## A search among crystals that contain hafnium for a crystal with a given effective hole mass

Among 8 crystals that contain hafnium, we seek one whose effective hole mass equals 0.260 mₑ within 0.040 mₑ. The effective hole mass is computed with WC in Quantum ESPRESSO, for a single candidate per run. We took the crystal structures from an earlier relaxation with PBE.

For each candidate, the band gap is known from previous calculations, as listed here.

```
candidate    structure  band gap (eV)
HfSi2SnO8        I-4m2           2.51
Ba2HfTiO6         Amm2           2.82
KHf2BiO6          C2/m           3.04
HfAl2PbO6         Imm2           3.07
HfGePb2N4           Cm           1.77
Hf3TiS8          P-4m2           0.33
ZrHfTiPb3O9         Cm           2.75
ZrHfS4           P-4m2           0.71
```

For crystals that contain hafnium, earlier results indicate that the effective hole mass is mostly larger when the band gap is larger. The next candidate is chosen with this in mind.

The first calculation, for Ba2HfTiO6, gives 1.388 mₑ. The value exceeds the target. A candidate with a smaller band gap is Hf3TiS8 (0.33 eV), and its result is 0.282 mₑ. Hence this crystal is the one we set out to find, and the search ends.